Which of 13 crystals of space group I-42m had a transverse speed of sound of 1.3 km/s, within 0.1 km/s? To find out, we calculated the transverse speed of sound of one candidate at a time, using PET-OMAD-S in UPET. For each candidate, the mean nearest-neighbour distance was available from earlier calculations, and we gathered these values into the table below.

| candidate | mean nearest-neighbour distance (Å) |
|---|---|
| TlCd2AgSe4 | 2.62 |
| CaRu4Sn6 | 2.65 |
| Ge4SnPb3 | 2.69 |
| InB3P4 | 2.05 |
| Rb3VO8 | 1.82 |
| Ga4SbPN2 | 2.15 |
| NbCu3Te4 | 2.57 |
| Zn2InAgSe4 | 2.49 |
| K2HgSnTe4 | 3.00 |
| Sc2CuAgS4 | 2.35 |
| NbCu3S4 | 2.27 |
| Cu3PS4 | 2.16 |
| Ag3PS4 | 2.24 |

Our choice was guided by earlier results for crystals of space group I-42m. In those, a larger mean nearest-neighbour distance had mostly come with a lower transverse speed of sound.

Our first calculation was for InB3P4, which gave 4.6 km/s. This was too high, so next we chose a crystal with a larger mean nearest-neighbour distance: K2HgSnTe4, whose mean nearest-neighbour distance is 3.00 Å. It gave 1.2 km/s. This crystal met the target of 1.3 km/s within the tolerance, so we stopped.